At what share of Zr replaced by Hf does the maximum zone-centre vibration frequency of La2Zr2O7 (Fd-3m) reach 712.03 cm⁻¹, within 0.80 cm⁻¹? Calculations with PBE in the unnamed plane-wave code answer this. The choice of setting is limited to 0, 25, 50, 75 and 100 %.

At 25 %, the result is 721.17 cm⁻¹.

That is too high. One run does not show which way to go, so we try 0 %. This gives 711.47 cm⁻¹.

The target is met at 0 %, with 711.47 cm⁻¹. That took two runs in total.